At which biaxial strain in the (001) plane does the mean nearest-neighbour distance of TiMoH (Amm2) reach 1.9036 Å, within 0.0010 Å? Calculations with PBEsol in CP2K are used to find out. Runs can be done only at -2.4, -1.6, -0.8 and 0 %, and at no other settings.

Run one is at 0 % and comes out at 1.9177 Å. So far the result is too high, and stretching a crystal usually moves its atoms apart. That points to -0.8 %, and the run there gives 1.9105 Å. A straight line through the last two runs reaches the target at about -1.57 %. The nearest available setting is -1.6 %, which gives 1.9036 Å. Close enough to 1.9036 Å, so no further runs are needed.